Using PET-OMat-S in UPET, the volume per atom is calculated for one candidate after another, in order to find which of 12 crystals of three elements reaches 12.51 Å³ within 0.50 Å³.

The candidates are listed below together with their known mean atomic mass.

| candidate | mean atomic mass (u) |
|---|---|
| ScBiO3 (R3m) | 60.39 |
| V2FeSi (Heusler) | 46.45 |
| CdCO3 (Pnma) | 34.48 |
| Tl6TeO6 (R-3) | 111.53 |
| Si7SnC4 (Cm) | 30.28 |
| CoNi2Pd2 (R3m) | 77.83 |
| La2MgTl (Heusler) | 126.63 |
| GaCd3N (Pm-3m) | 84.19 |
| Ti2N2O (Cmc2_1) | 27.95 |
| GaIn2N3 (Cmc2_1) | 56.90 |
| LiCuO (I4/mmm) | 28.83 |
| BaCu2S3 (Cmcm) | 60.10 |

Since earlier results for crystals of three elements show that a higher mean atomic mass mostly accompanies a larger volume per atom, this relation serves as a guide in choosing among the candidates.

The first candidate is Tl6TeO6, whose volume per atom comes out as 23.75 Å³.

The result lies above the target. The next choice is therefore V2FeSi, whose mean atomic mass of 46.45 u is lower. Its result is 12.47 Å³.

The result matches the target of 12.51 Å³ within the tolerance, so this crystal is the one looked for, found after two runs.